Goal: find among 17 crystals of two elements one with a longitudinal speed of sound of 2.813 km/s within 0.300 km/s. Candidates are calculated one after another using PET-OMAD-S in UPET 0.3.1. The table lists the mean atomic mass of all candidates, known beforehand.

| candidate | structure | mean atomic mass (u) |
|---|---|---|
| PdSi | P2_13 | 67.25 |
| SiGe | wurtzite | 50.36 |
| Pt5Rh3 | I4/mmm | 160.52 |
| Ta3Nb | P4/mmm | 158.94 |
| Cu2Pt | cubic Laves | 107.39 |
| B2Te5 | I4/m | 94.23 |
| GaPt | P2_13 | 132.40 |
| In2Au | antifluorite | 142.20 |
| LaPd3 | Cu3Au type | 114.54 |
| CaIr2 | cubic Laves | 141.51 |
| BN | wurtzite | 12.41 |
| Sc2Ir | I4/mcm | 94.04 |
| Ge3N4 | P6_3/m | 39.13 |
| YB2 | P6/mmm | 36.84 |
| AuPd4 | R-3m | 124.53 |
| AlB2 | P6/mmm | 16.20 |
| Ga6As | R-3m | 70.47 |

Earlier results for crystals of two elements show a trend. Those with a higher mean atomic mass mostly have a lower longitudinal speed of sound. This guides the choice of the next candidate. The search starts with AuPd4, which gives 4.122 km/s. The value is too high, so the search moves to a higher mean atomic mass. In2Au has 142.20 u, and its result is 2.946 km/s. The target was 2.813 km/s. This crystal meets it. No further candidates are needed.